**Target band gap: a search among crystals of space group I-4m2 that contain selenium**

The question is which of 10 crystals of space group I-4m2 that contain selenium has a band gap of 0.40 eV, within 0.09 eV. We calculate the band gap one candidate at a time with PBE in VASP.

The mean atomic mass of each candidate is already known and is listed below.

| candidate | mean atomic mass (u) |
|---|---|
| Be3Se2S | 36.17 |
| BaPtPbSe3 | 129.42 |
| Be3Te2Se | 60.20 |
| Cd3Hg2Se5 | 113.33 |
| Zn2Be3Se5 | 55.27 |
| GaBiTe2Se | 122.57 |
| Zn3Se2S | 64.36 |
| Zn5Se3S2 | 62.79 |
| Cd2Hg3Se5 | 122.14 |
| Cd3Te2Se | 111.90 |

For crystals of space group I-4m2 that contain selenium, earlier results point to a trend: as the mean atomic mass goes up, the band gap mostly goes down. So a higher mean atomic mass suggests a smaller band gap, and we pick accordingly.

1. Our first run is on GaBiTe2Se, which gives 0.00 eV.
2. Since the value is too low, we try Cd3Te2Se, which has a lower mean atomic mass of 111.90 u. Result: 0.45 eV.

This crystal fits the requirement, which wraps up the search after two runs.